We look for the number of layers at which WTe2 (P6_3/mmc) has an electron affinity of 3.468 eV (to within 0.010 eV), using HSE06@PBE in GPAW. All structures had been relaxed with rev-vdW-DF2 before these calculations. Runs can be performed at 1, 2, 3 and 4 layers, but not at any intermediate setting.

The first calculation, at 1 layer, yields 3.166 eV. The first run used an end setting of the range and gave a value that is too low, so only settings on one side remain. We therefore continue with 3 layers, which gives 3.419 eV.

Not far enough yet. Continuing to 4 layers gives 3.461 eV. The result falls within the tolerance, and no further runs are needed.